Selecting from crystals that contain cobalt by density

We searched 13 crystals that contain cobalt for one with a density of 8.419 g/cm³, to within 0.400 g/cm³. Candidates were calculated one after the other with PBEsol in VASP.

For all candidates, the mean atomic mass is already known. The values are given in the following table.

```
candidate	structure	mean atomic mass (u)
CoAgB2	Amm2	47
CoRu	R-3m	80
YHfCoNi	Pmc2_1	96
Be5Co	F-43m	17
Mn2CoAu	P4/mmm	91
CoNi3Si8	Cmmm	38
CdCoIrSi	P4mm	98
FeCoPt2B2	Fmm2	88
TiNbCo8W2	P3m1	82
Co2PdIrSi4	Pm	66
Co5Pd3	C2/m	77
VCoGe	P6_3/mmc	61
Co3Ni2Pt3	Pmm2	110
```

Earlier results for crystals that contain cobalt show that those with a higher mean atomic mass mostly have a higher density. We use this to guide the choice of candidates.

The search begins with Mn2CoAu. Its density is 11.238 g/cm³. Since the result is too high, we moved to a lower mean atomic mass and calculated Co2PdIrSi4 (66 u), obtaining 8.535 g/cm³. The search is complete: this is the crystal being looked for.